The task: among 11 crystals that contain tellurium, find one whose transverse speed of sound is 1.910 km/s, within 0.020 km/s. We run PET-OMAD-S in UPET 0.3.1 for one crystal at a time.

Earlier calculations give the volume per atom of each candidate. Here they are.

\begin{tabular}{lr}
\hline
candidate & volume per atom (Å³) \\
\hline
BaPb3Te4 (Pm-3m) & 35.78 \\
Mg2TeS (R3m) & 27.52 \\
InTe (rock salt) & 29.03 \\
Sc2TeS2 (Immm) & 24.13 \\
Zn3HgTeSe2S (Pm) & 24.42 \\
Mg4Te3Se (Cm) & 31.39 \\
ZnCuAgSnTe4 (Ama2) & 29.68 \\
Sn4TeSe2S (C2/m) & 26.71 \\
Cd2TeSe (Cm) & 31.08 \\
Cd2TeS (Pmn2\_1) & 29.05 \\
BeCd3TeSe3 (P3m1) & 26.60 \\
\hline
\end{tabular}

Earlier results give us a rule of thumb for crystals that contain tellurium. When the volume per atom is larger, the transverse speed of sound is mostly lower. This guides which candidate we try.

First up is InTe, with a transverse speed of sound of 1.567 km/s.

This is too low, so we go to a crystal with a smaller volume per atom. That is Sc2TeS2, with 24.13 Å³. Its result is 2.884 km/s.

Using a straight line through the last two results, we aim for a volume per atom near 27.75 Å³. The best match left is Mg2TeS, at 27.52 Å³. It gives 2.056 km/s.

So far the results point to a window. The wanted crystal should have its volume per atom between 27.52 Å³ and 29.03 Å³. That follows from the data and from the rule we searched by. But no untried candidate sits in that window, so the search closes empty. Closest so far: Mg2TeS, with 2.056 km/s.